Calculations with HSE06, run in VASP, are used here to find the biaxial strain in the (110) plane that brings the minimum direct gap of Cu2ZnSnSe4 (I-4) to 0.67 eV within 0.01 eV. Structural relaxation was done beforehand, with r2SCAN. Here the choice is restricted: a run can be set up at 0, +0.75, +1.5 and +2.25 %, but nowhere else.

At 0 %, the starting point, the result is 0.80 eV. With the first run at a limit of the range and its value too high, the remaining candidates all lie on one side. Trying +0.75 % next gives 0.76 eV.

Going by a straight line through the last two runs, the target should be near +2.44 %. The nearest setting, +2.25 %, produces 0.63 eV. A straight line through the last two runs reaches the target at about +1.79 %. The nearest available setting is +1.5 %, which gives 0.70 eV. No available setting hits the target. Between the neighbouring settings +1.5 % and +2.25 %, the results bracket 0.67 eV without either being close enough. Of the pair, +1.5 % comes nearest, at 0.70 eV. Drawing a straight line between the two results suggests the target would be met at about +1.82 %.

Laid out in order, the runs described above look like this.

| strain (%) | minimum direct gap (eV) |
|---|---|
| 0 | 0.80 |
| 0.75 | 0.76 |
| 2.25 | 0.63 |
| 1.5 | 0.70 |